# Strain along [11-20] under uniaxial stress and the volume per atom of WMoTeSe3 (P3m1)

The strain along [11-20] under uniaxial stress is sought at which the volume per atom of WMoTeSe3 (P3m1) comes to 22.14 Å³, within 0.02 Å³. The volume per atom is calculated with rev-vdW-DF2 in CP2K. Only the settings -2.25, -1.5, -0.75 and 0 % are available for calculation.

First run, at 0 %: 22.35 Å³. It is known that stretching a crystal usually gives it more volume. With the value too high, the search moves to -0.75 %, which gives 22.25 Å³. The linear estimate is about -1.57 %, and the nearest setting available is -1.5 %. It gives 22.15 Å³. The result lies within the tolerance around the target 22.14 Å³. The search stops after three runs.